This page records a search among 12 crystals of space group Fddd for a density of 6.115 g/cm³, with a tolerance of 0.300 g/cm³. Each candidate is calculated in turn with PBEsol in Quantum ESPRESSO. Below, each candidate is listed with its known mean atomic mass.

<table>
<tr><th>candidate</th><th>mean atomic mass (u)</th></tr>
<tr><td>Mg2Nb</td><td>47.17</td></tr>
<tr><td>Rb2Pd3Se4</td><td>89.56</td></tr>
<tr><td>Cs2NbCuSe4</td><td>92.27</td></tr>
<tr><td>TiGe2</td><td>64.38</td></tr>
<tr><td>TiSi2</td><td>34.68</td></tr>
<tr><td>NbAl2</td><td>48.96</td></tr>
<tr><td>SiO2</td><td>20.03</td></tr>
<tr><td>Tl2Ru</td><td>169.94</td></tr>
<tr><td>NbCd2</td><td>105.91</td></tr>
<tr><td>LiMnO2</td><td>23.47</td></tr>
<tr><td>In2Ru</td><td>110.24</td></tr>
<tr><td>Na2SO4</td><td>20.29</td></tr>
</table>

In earlier work on crystals of space group Fddd, the density has generally been higher where the mean atomic mass is higher, so we pick candidates with that in mind.

The search begins with NbCd2, giving 8.589 g/cm³.

This is above the target, so we move to a crystal with a lower mean atomic mass, namely TiGe2 (64.38 u), which gives 6.902 g/cm³.

The last two results, taken on a straight line, reach the target at a mean atomic mass of approximately 45.01 u. The candidate closest to this value is Mg2Nb (47.17 u), for which the result is 3.691 g/cm³.

The linear estimate from the last two results is a mean atomic mass of about 60.16 u. The closest remaining candidate is NbAl2, at 48.96 u, which gives 4.836 g/cm³.

The search has ended without a match. Going by the results so far and the rule that guided the search, the crystal we are after should have a mean atomic mass between 48.96 u and 64.38 u, but none of the untried candidates falls in that range. The nearest result was for TiGe2, at 6.902 g/cm³.